This page records a search among 12 crystals that contain nitrogen for an effective electron mass of 0.48 mₑ (tolerance 0.03 mₑ). Each candidate was calculated individually with r2SCAN as implemented in the unnamed code. The following table lists the band gap of each candidate, taken from earlier calculations.

```
candidate   structure  band gap (eV)
ScIn3N4          P3m1           0.88
Y4InN5           R-3m           1.11
Al3BN4         Cmc2_1           4.39
La3Ti2N3O4      I-4m2           1.39
ScBN2          Pmc2_1           1.79
Sc3Ga5N8         P3m1           2.48
YScAlN3            Cc           2.62
YSc3InN5         I4mm           0.57
Sc4Al3N7         C2/m           0.76
HfSiN2O            Cc           4.16
Ge3Sn3N8          P-6           1.17
ZrCdN2           P3m1           1.66
```

Earlier results for crystals that contain nitrogen show that those with a larger band gap mostly have a larger effective electron mass. This tendency guides the choice of the next candidate.

1. A first calculation on YScAlN3 yields 0.83 mₑ.
2. The next candidate is ScIn3N4, selected for its smaller band gap of 0.88 eV, since the previous value was too high. Its result is 0.14 mₑ.
3. Linear estimate from the last two results: a band gap of about 1.74 eV. The closest remaining candidate is ScBN2, at 1.79 eV. It gives 1.02 mₑ.
4. The last two results define a straight line. It reaches the target at a band gap of about 1.23 eV. Among those left, Ge3Sn3N8 is closest, at 1.17 eV, and gives 0.18 mₑ.
5. Linear estimate from the last two points: target at a band gap of about 1.39 eV. Closest remaining candidate: La3Ti2N3O4, at 1.39 eV. Result: 0.49 mₑ.

The result falls within the tolerance, so this crystal is the one that was looked for, and the search ends after five runs.